### Screening crystals that contain chlorine for a target effective electron mass

Question: which of 10 crystals that contain chlorine has an effective electron mass of 0.203 mₑ, within 0.030 mₑ? The effective electron mass is calculated for one candidate at a time with r2SCAN+D3(BJ) in VASP. The crystal structures had been relaxed with PBEsol before these calculations. Below are the candidates with their band gap, obtained in earlier calculations.

```json
[
  {"candidate": "Mg4SbNCl2 (I-4m2)", "band gap (eV)": 1.111},
  {"candidate": "Cs2SnPbCl6 (P4/mmm)", "band gap (eV)": 1.379},
  {"candidate": "Li2AgCl3 (Immm)", "band gap (eV)": 3.241},
  {"candidate": "Cs2LiGaCl6 (R-3m)", "band gap (eV)": 3.725},
  {"candidate": "Mg4AsNCl2 (I-4m2)", "band gap (eV)": 1.862},
  {"candidate": "Cs4NaLiGa2Cl12 (R3m)", "band gap (eV)": 3.821},
  {"candidate": "Mg4PNCl2 (I-4m2)", "band gap (eV)": 2.247},
  {"candidate": "Bi2SeCl2O (P-4m2)", "band gap (eV)": 1.171},
  {"candidate": "Cs2NaGaCl6 (R-3m)", "band gap (eV)": 3.897},
  {"candidate": "Cs2CdSnCl6 (P4/mmm)", "band gap (eV)": 0.407}
]
```

Among crystals that contain chlorine, a larger band gap has mostly gone with a larger effective electron mass in earlier results, and the search uses this as a guide.

A first calculation for Mg4PNCl2 returns 0.271 mₑ. The value is above target. A smaller band gap should help, so Mg4AsNCl2 (band gap 1.862 eV) was run next and gives 0.245 mₑ. From the last two results, a linear estimate calls for a band gap of roughly 1.240 eV. Next is Bi2SeCl2O, with 1.171 eV, returning 0.291 mₑ. Bi2SeCl2O goes against the rule of thumb, showing that band gap does not fully determine the result. Further candidates follow. Next, Mg4SbNCl2, picked for its smaller band gap of 1.111 eV because the last value was too high. It returns 0.225 mₑ. Target of 0.203 mₑ met. This crystal is the one the search was after.